**Screening films with (100) faces for a target ionisation energy**

Among 10 films with (100) faces, we seek one with an ionisation energy of 4.84 eV (within 0.10 eV). Candidates are calculated singly, with PBE in the unnamed plane-wave code, until one meets this.

The following table shows the mean nearest-neighbour distance of the candidates, as found in earlier calculations.

| candidate | crystal structure | film | mean nearest-neighbour distance (Å) |
|---|---|---|---|
| GaIn4As5(100) | Imm2 | 6.5 Å | 2.60 |
| LaAgSO(100) | P4/nmm | 8.2 Å | 2.39 |
| HfO2(100) | P4_2/nmc | 19.7 Å | 2.06 |
| CoCu2O3(100) | Pmmn | 3.8 Å | 1.76 |
| Sr2ZrHfO6(100) | I4/m | 5.8 Å | 2.10 |
| BeCdSn2P4(100) | I-4 | 8.5 Å | 2.35 |
| ZrHfO4(100) | P2_1 | 10.2 Å | 2.04 |
| Y2ScInN4(100) | I4/mmm | 11.9 Å | 2.29 |
| ScPO4(100) | I-4 | 8.6 Å | 1.60 |
| BaLi2GeS4(100) | I-42m | 10.0 Å | 2.41 |

Earlier results for films with (100) faces show that those with a larger mean nearest-neighbour distance mostly have a lower ionisation energy. This guides the choice of the next candidate.

We start with ZrHfO4(100). Its ionisation energy is 7.23 eV. Since the value exceeds the target, the next candidate should have a larger mean nearest-neighbour distance. This is GaIn4As5(100), at 2.60 Å, which yields 4.93 eV. The result fits the target, so this is the crystal in question. In all, two runs were made.